For Pt2SiGe (Pmn2_1), the share of Pt replaced by Pd is sought at which a bulk modulus of 149.07 GPa is obtained, with a tolerance of 0.70 GPa. All runs were carried out with PET-OMat-S in UPET. Runs are possible at 25, 50, 75 and 100 % only, and no other settings were considered.

A first run at 50 % gives 144.43 GPa. This value is too low. Since a single run does not show in which direction the setting must be changed, a second calculation is performed at 25 %, which gives 149.09 GPa. Since the deviation from 149.07 GPa is within the tolerance, this setting was accepted and the search was terminated after two runs. The setting that would give exactly 149.07 GPa is estimated by interpolation to be about 25.1 %.